This section searches 11 crystals of space group Cm for a crystal with a maximum zone-centre phonon frequency without LO shift of 320 cm⁻¹, allowing a deviation of 5 cm⁻¹. Calculations with PET-OMat-S+D3(BJ) in UPET are carried out for one candidate after another.

For each candidate, the bulk modulus has already been calculated. These values are given in the table that follows.

<table>
<tr><th>candidate</th><th>bulk modulus (GPa)</th></tr>
<tr><td>GaIn4Sb2P3</td><td>53.54</td></tr>
<tr><td>Al5As4P</td><td>75.42</td></tr>
<tr><td>Hf2SnSe3S3</td><td>38.88</td></tr>
<tr><td>Sn4Se3S5</td><td>35.29</td></tr>
<tr><td>Hf2Se3S</td><td>37.92</td></tr>
<tr><td>As4P3I3</td><td>28.73</td></tr>
<tr><td>Al6SbAs3P2</td><td>73.54</td></tr>
<tr><td>Al2InSb2As</td><td>54.33</td></tr>
<tr><td>Al2Ga3InN6</td><td>173.28</td></tr>
<tr><td>TiPtSnSe6</td><td>45.45</td></tr>
<tr><td>AlGa2SbP2</td><td>70.20</td></tr>
</table>

The choice is guided by earlier results for crystals of space group Cm, in which a higher bulk modulus was mostly accompanied by a higher maximum zone-centre phonon frequency without LO shift. Starting with Al2Ga3InN6, the search obtains a maximum zone-centre phonon frequency without LO shift of 748 cm⁻¹. This is too high, so the next candidate should have a lower bulk modulus: Hf2SnSe3S3, with 38.88 GPa. It gives 308 cm⁻¹. A linear estimate from the last two results suggests a bulk modulus of roughly 42.55 GPa. The closest remaining candidate is TiPtSnSe6 (45.45 GPa), which yields 321 cm⁻¹. That result is within the tolerance, so this is the crystal that was sought.